At which biaxial strain in the (001) plane does the volume per atom of CoPtIrRuSi8 (Pmm2) reach 14.429 Å³, within 0.020 Å³? Answered by PBEsol calculations in the unnamed code. Settings other than -2.4, -1.2, 0, +1.2 and +2.4 % cannot be run.

First run at +1.2 %: 14.636 Å³. The result so far is too high, and stretching a crystal usually gives it more volume. 0 % is therefore next and gives 14.508 Å³. The last two points, joined by a straight line, give about -0.7 %. Closest available is -1.2 %, giving 14.499 Å³. The step went the right way but not far enough. -2.4 % gives 14.424 Å³. The target of 14.429 Å³ is met within tolerance, so the search stops here. Interpolated between the runs, the setting for exactly 14.429 Å³ is about -2.32 %.

The runs described above are listed below in the order they were made.

| strain (%) | volume per atom (Å³) |
|---|---|
| 1.2 | 14.636 |
| 0 | 14.508 |
| -1.2 | 14.499 |
| -2.4 | 14.424 |